# Finding the shear strain between [100] and [001] that gives ScAl7N8 (Cm) a chosen band gap

For ScAl7N8 (Cm), the question is which shear strain between [100] and [001] gives a band gap of 3.980 eV within 0.004 eV. It is answered with LDA calculations, run in CP2K. The crystal structures had been relaxed with PBEsol before these calculations. Only the settings 0, +1.5, +3 and +4.5 % are available for runs.

The search starts at 0 %, with a result of 4.063 eV. The first run used a setting at one end of the available range, and its result was too high. Only settings on one side of it remain, so the next run uses +1.5 %, which gives 4.051 eV.

That step was in the right direction but too small, and the next run is at +3 %. It yields 4.022 eV. Drawing a straight line through the two latest points puts the target at roughly +5.2 %. At +4.5 %, the nearest available setting, the result is 3.978 eV. This is close enough to the target to fall within the tolerance, and the search finishes with four runs.

The table below lists every run described above, in the order in which it was made.

| strain (%) | band gap (eV) |
|---|---|
| 0 | 4.063 |
| 1.5 | 4.051 |
| 3 | 4.022 |
| 4.5 | 3.978 |